We want to find the pressure at which the lattice parameter a of GaGe2SbTe5 (P3m1) comes to 4.185 Å, to within 0.005 Å, using rev-vdW-DF2 calculations in VASP. The setup allows runs at 0, 1, 2, 3 and 4 GPa only, and nothing in between.

The first run, at 3 GPa, gives 4.121 Å. Our current value was too low. Physics helps here: pressure usually shortens the lattice parameters. That fixes the side of the next setting, 2 GPa, and the run there gave 4.145 Å. Taking a straight line through the last two runs, we expect the target near 0.3 GPa. The run at 0 GPa, the nearest setting available, gives 4.195 Å. Since the results at 0 GPa and 2 GPa bracket the target, we chose 1 GPa, which lies between them, and obtained 4.169 Å. We stopped here with no setting inside the tolerance. The results for 0 GPa and 1 GPa, two neighbouring settings, lie on either side of 4.185 Å. The closest is 0 GPa with 4.195 Å, and a straight line between the two points reaches the target near 0.4 GPa.